## Screening crystals that contain magnesium by elastic constant C12

This part looks for a crystal among 8 crystals that contain magnesium whose elastic constant C12 is 113 GPa, with a tolerance of 2 GPa. Candidates are calculated one after the other with MACE-MPA-0, using MACE 0.3.16. The following table shows the mean nearest-neighbour distance of the candidates, which is known from earlier calculations.

```
candidate,structure,mean nearest-neighbour distance (Å)
Mg2ZnCdO4,P4mm,2.091
MgHfAl2O6,P4/mmm,1.966
MgF2,rutile,2.020
Mg2HfGeO6,R3,1.977
Mg2HfSiO6,R3,1.896
MgGeBiN,P3m1,2.164
Mg2HfSnO6,R3,2.056
MgTiO3,R-3,1.914
```

Among crystals that contain magnesium, the elastic constant C12 has mostly been found to decrease as the mean nearest-neighbour distance becomes larger in earlier results, so this helped decide which candidate to try next. The first candidate is MgHfAl2O6, and its elastic constant C12 comes out as 119 GPa. The result lies above the target, so Mg2HfGeO6 is tried next, as its mean nearest-neighbour distance is larger (1.977 Å). It gives 111 GPa. Since this lies within the tolerance, this crystal is the one being searched for.